At what biaxial strain in the (001) plane does the density of CaPd2P2 (I4/mmm) come to 6.194 g/cm³, within 0.010 g/cm³? Calculations with PBEsol in SIESTA 5.4.2 answer this. The available settings are limited to 0, +1, +2 and +3 %.

Our first try is at 0 %, which gives 6.384 g/cm³.

Our current value is too high, and stretching a crystal usually lowers its density. The search therefore moves to +2 %, which gives 6.252 g/cm³.

A straight line through the last two runs reaches the target at about +2.9 %. The nearest setting available is +3 %, which gives 6.188 g/cm³.

That is within the tolerance, so the search ends here.